The search covers 12 crystals of space group R3m. Sought: a volume per atom of 10.4 Å³ within 0.6 Å³, calculated with vdW-DF-C09 in SIESTA, one candidate per run.

Listed below, the mean atomic mass of every candidate, known beforehand.

| candidate | mean atomic mass (u) |
|---|---|
| MnSnS3 | 53.97 |
| CoPdSeO | 65.08 |
| Al2TeSe | 65.13 |
| ZnSiN2 | 30.37 |
| SnSeS | 76.58 |
| In7As3P4 | 82.31 |
| GaIn3Sb2As2 | 100.94 |
| ScSbTe2Se | 100.18 |
| AlBSbN | 43.39 |
| Ge4Sn7C3 | 82.68 |
| In5As2P3 | 81.69 |
| GeSb2Se4 | 90.29 |

Earlier results for crystals of space group R3m show that a higher mean atomic mass mostly goes with a larger volume per atom. This guides the choice of the next candidate.

Starting with In7As3P4, the volume per atom comes out as 27.2 Å³. A lower mean atomic mass should lower the result. Candidate ZnSiN2 (30.37 u) gives 10.6 Å³. This crystal is the one sought. Search complete.